### Screening nitrogen-doped crystals by substitution energy

Task: among 15 nitrogen-doped crystals, find one with a substitution energy of 4.776 eV, within 0.300 eV. I compute one candidate at a time, using r2SCAN in VASP. I start from the changes in volume per atom calculated earlier for each candidate.

```
candidate  crystal structure                     defect  change in volume (%)
TaSi4C5                 P3m1  N-doped, cell of 40 atoms                  -0.6
Zr2AlC              P6_3/mmc  N-doped, cell of 32 atoms                  -0.8
Na2MoO4               spinel  N-doped, cell of 28 atoms                   1.0
Y3C2I                  P-3m1  N-doped, cell of 24 atoms                  -1.3
WMoO6                   P4cc  N-doped, cell of 32 atoms                   0.5
GeC                     P3m1  N-doped, cell of 30 atoms                  -0.1
TiNbIr2O8               Cmmm  N-doped, cell of 24 atoms                   0.4
BaWO4                 I4_1/a  N-doped, cell of 24 atoms                   0.7
NbSiC2                P6_3mc  N-doped, cell of 32 atoms                  -0.6
SiO2                P4_2/mnm  N-doped, cell of 24 atoms                   0.9
GeO2                    Pbcn  N-doped, cell of 24 atoms                   0.9
AlInCdO4                Imma  N-doped, cell of 28 atoms                   0.4
Si2Ge2SnC               P3m1  N-doped, cell of 24 atoms                   0.4
Nb2InC              P6_3/mmc  N-doped, cell of 32 atoms                  -0.4
Sr2TiRuO6             P4/mmm  N-doped, cell of 40 atoms                   0.1
```

For nitrogen-doped crystals, I know from earlier results that the substitution energy is mostly higher when the change in volume per atom is larger. I pick candidates accordingly.

I begin with N-doped Na2MoO4 and get a substitution energy of 5.174 eV. Too high. Moving to a smaller change in volume per atom, the next choice is N-doped SiO2 (0.9 %), which yields 4.644 eV. This crystal fits, which ends the search.